Our question concerns Pt5RuSiGe2 (Pm): what biaxial strain in the (100) plane brings its density to 15.05 g/cm³, give or take 0.02 g/cm³? To find out, we run PET-OMat-S calculations in UPET 0.3.1. Only -2, -1, 0, +1 and +2 % are available as settings for the runs, and any answer must be chosen from among them.

The first calculation, at 0 %, yields 14.89 g/cm³.

Our current result is too low, and we know that stretching a crystal usually lowers its density. This tells us which side of the range to search, and the next run, with -1 %, gives 14.99 g/cm³.

If we draw a straight line through the two most recent results, it meets the target near -1.6 %. We therefore run at -2 %, the closest setting we can use, and get 15.06 g/cm³.

This meets the target of 15.05 g/cm³ within the tolerance, and the search is complete.